Goal: among 12 crystals that contain nitrogen, find one with a minimum direct gap of 2.577 eV within 0.100 eV. Each candidate is calculated in turn with HSE06 using VASP. Structures used here were relaxed beforehand with r2SCAN.

For guidance, the known mean atomic mass of each candidate appears in the following table.

<table>
<tr><th>candidate</th><th>mean atomic mass (u)</th></tr>
<tr><td>Al5In3N8 (P3m1)</td><td>36.96</td></tr>
<tr><td>Hf2SN2 (P-3m1)</td><td>83.41</td></tr>
<tr><td>ScAl3N4 (Pm)</td><td>22.74</td></tr>
<tr><td>AlBN2 (R3m)</td><td>16.45</td></tr>
<tr><td>Sc2GaInN4 (Cmmm)</td><td>41.31</td></tr>
<tr><td>ScAlIn2N4 (P2/m)</td><td>44.70</td></tr>
<tr><td>Cd2Ge2N3Cl3 (R3)</td><td>51.85</td></tr>
<tr><td>ScAl2InN4 (P2/m)</td><td>33.72</td></tr>
<tr><td>LaHfNO2 (Pmma)</td><td>72.68</td></tr>
<tr><td>Sc6AlGaN8 (C2)</td><td>29.91</td></tr>
<tr><td>BeSiN2 (I-42d)</td><td>16.28</td></tr>
<tr><td>Sc5AlN6 (R32)</td><td>27.98</td></tr>
</table>

For crystals that contain nitrogen, a higher mean atomic mass has mostly gone with a smaller minimum direct gap in earlier results. The choice is guided by that. The first candidate is LaHfNO2, and its minimum direct gap comes out as 2.280 eV. With the value too low, ScAlIn2N4 is tried next for its lower mean atomic mass of 44.70 u. Result: 2.522 eV. That matches the target of 2.577 eV, so this is the crystal the search was looking for. Total: two runs.